At what biaxial strain in the (0001) plane does ReMoSeS3 (P3m1) reach a density of states near the Fermi level of 0.25 states/eV per atom, within 0.01 states/eV per atom? I worked it out with PBE+D3(BJ) calculations in GPAW 26.7.0. I can only run the calculations at -3, -2, -1 and 0 %, so the answer has to come from one of those settings.

First I tried 0 %. That gives 0.41 states/eV per atom. With the first run placed at one end of the range of settings and its result too high, all remaining candidates lie on a single side. Among them, -2 % comes next, and it gives 0.30 states/eV per atom. A straight line through the last two runs reaches the target at about -2.9 %. The nearest setting I can use is -3 %, which gives 0.25 states/eV per atom. That falls inside the tolerance, and the search took three runs in total.

To sum up, here is each run in the sequence I carried them out:

\begin{tabular}{lr}
\hline
strain (\%) & DOS within 0.2 eV of the Fermi level (states/eV per atom) \\
\hline
0 & 0.41 \\
-2 & 0.30 \\
-3 & 0.25 \\
\hline
\end{tabular}